We searched among 15 elemental crystals for one with a longitudinal speed of sound of 5.60 km/s, within 0.10 km/s, calculating the longitudinal speed of sound of one candidate at a time with PET-MAD-S 1.6 in UPET 0.3.1. Each candidate's volume per atom had been calculated earlier. The values were as follows.

| candidate | structure | volume per atom (Å³) |
|---|---|---|
| W | bcc | 15.9 |
| Ge | Pm-3m | 19.1 |
| Pd | fcc | 14.9 |
| C | P6_3/mmc | 5.6 |
| Sb | R-3m | 31.7 |
| Mo | bcc | 15.8 |
| Al | fcc | 15.9 |
| Te | P3_221 | 36.5 |
| Ti | hcp | 17.4 |
| Ti | fcc | 17.7 |
| Pd | hcp | 15.0 |
| Ru | fcc | 13.6 |
| S | Pm-3m | 17.1 |
| Ru | hcp | 13.5 |
| Ag | fcc | 17.5 |

For elemental crystals, earlier results indicated that a larger volume per atom mostly went with a lower longitudinal speed of sound. We used this to choose among the candidates. The first candidate was Te, whose longitudinal speed of sound came out as 2.23 km/s. The last value fell short of the target, so Sb, with its smaller volume per atom of 31.7 Å³, was calculated next, giving 3.14 km/s. A straight line through the last two results put the target at a volume per atom of about 18.7 Å³. Of the remaining candidates, Ge came nearest, at 19.1 Å³, and gave 4.39 km/s. From the last two results, a linear estimate gave a volume per atom of about 6.9 Å³. Of those not yet calculated, C was nearest at 5.6 Å³. It gave 17.32 km/s. The linear estimate from the last two runs was a volume per atom of about 17.8 Å³. Among the crystals left, Ti (fcc), at 17.7 Å³, was nearest, and its calculation gave 5.02 km/s. Drawing a straight line through the last two results, we estimated that the target lay at a volume per atom of about 17.1 Å³. The closest remaining candidate was S (17.1 Å³), which gave 5.63 km/s. With the value inside the tolerance around the target of 5.60 km/s, this crystal was the answer, found after six runs.